# Picking a crystal with a given mean nearest-neighbour distance from crystals of space group Pmmm

This search goes through 12 crystals of space group Pmmm to find one with a mean nearest-neighbour distance of 2.636 Å, within 0.030 Å. The mean nearest-neighbour distance is calculated for one candidate at a time, using MACE-MPA-0 in MACE. Here are the candidates with their known mean atomic mass:

| candidate | mean atomic mass (u) |
|---|---|
| NbMoB4 | 38.68 |
| FeCoPt2 | 126.23 |
| ZrHfTi2O8 | 41.12 |
| VMnB4 | 24.85 |
| Ta2CN | 96.98 |
| HfWSiGe | 115.76 |
| Ti2ZnSi | 47.30 |
| Fe3Ni5PdPt3 | 96.06 |
| FeCoPd2 | 81.90 |
| FeCoNi2 | 58.04 |
| AlFePdRh | 73.04 |
| AuPd3Pt | 142.26 |

For crystals of space group Pmmm, earlier results suggest that the mean atomic mass and the mean nearest-neighbour distance tend to rise together: a higher mean atomic mass mostly means a larger mean nearest-neighbour distance. That guides which candidate to try.

First up is ZrHfTi2O8, with a mean nearest-neighbour distance of 2.018 Å. That is too low. The next candidate, HfWSiGe, has a higher mean atomic mass (115.76 u) and gives 2.632 Å. This crystal meets the target of 2.636 Å within the tolerance, and the search ends.